The question was which of 9 crystals of three elements had a volume per atom of 14.57 Å³, within 0.80 Å³. We calculated the volume per atom one candidate at a time, with r2SCAN+rVV10 in the unnamed plane-wave code.

The mean atomic mass of every candidate was already known and was listed as follows.

```
candidate  structure  mean atomic mass (u)
Cd2SeS        P4/mmm                 83.96
ScTaO4          Pnc2                 48.32
Ga2Fe2Se5      P-3m1                 71.78
MgCdTe2           Cm                 97.98
SiSnS4         P-4m2                 45.84
TiTaAl2         P2/m                 70.70
Al2PN           Amm2                 24.74
MgH2O2         P-3m1                 11.66
AlGaBi2        P-4m2                128.67
```

Earlier work on crystals of three elements had shown that a higher mean atomic mass mostly meant a larger volume per atom, so we chose accordingly.

1. First up was ScTaO4. Its volume per atom was 11.55 Å³.
2. That was too low, so the next crystal had a higher mean atomic mass. It was Ga2Fe2Se5, with 71.78 u, and it gave 21.95 Å³.
3. To bring the value down, the next pick had a lower mean atomic mass. It was TiTaAl2, whose mean atomic mass was 70.70 u, and the result was 16.69 Å³.

So this is where the search ended. From the results so far and the rule we followed, the crystal we wanted should have had a mean atomic mass between 48.32 u and 70.70 u, but none of the untried candidates fell in that range. The closest we got was TiTaAl2, at 16.69 Å³, and that was after three runs.